## GaP (zinc blende): the volume per atom as a function of the share of Ga replaced by In

At which share of Ga replaced by In does the volume per atom of GaP (zinc blende) reach 25.727 Å³, within 0.300 Å³? Calculations with AM05 in SIESTA are used to find out. Calculations are available only at 0, 25, 50, 75 and 100 %.

Run one is made at 0 % and gives 20.470 Å³.

A value too low at the extreme setting leaves settings on one side only. Of these, 50 % comes next. Its result is 23.074 Å³.

The target has not yet been reached in this direction, so 100 %, further along, is tried next and gives 25.868 Å³.

The target was 25.727 Å³. This result is within the tolerance, so no further run is needed.

Interpolation between the runs gives about 97.5 % for a value of exactly 25.727 Å³.

For reference, the runs are tabulated below in the sequence in which they were carried out.

| share replaced (%) | volume per atom (Å³) |
|---|---|
| 0 | 20.470 |
| 50 | 23.074 |
| 100 | 25.868 |